At which pressure does the lattice parameter c of SnPbSeS (R3m) come to 20.18 Å within 0.02 Å? This was determined from a series of PET-OMAD-S calculations performed with UPET. Runs are available at 0, 1, 2 and 3 GPa and at no other settings.

The initial setting of 0 GPa results in 20.51 Å. The value obtained so far is too high. Since pressure usually shortens the lattice parameters, the next run was made at 1 GPa, which gives 20.39 Å.

A linear estimate based on the last two points places the target near 2.7 GPa. We therefore ran at 3 GPa, the closest setting available, and obtained 20.18 Å. This lies within the tolerance, and the search ends here.

A full record of the runs, in the order in which they were made, is given below.

| pressure (GPa) | c (Å) |
|---|---|
| 0 | 20.51 |
| 1 | 20.39 |
| 3 | 20.18 |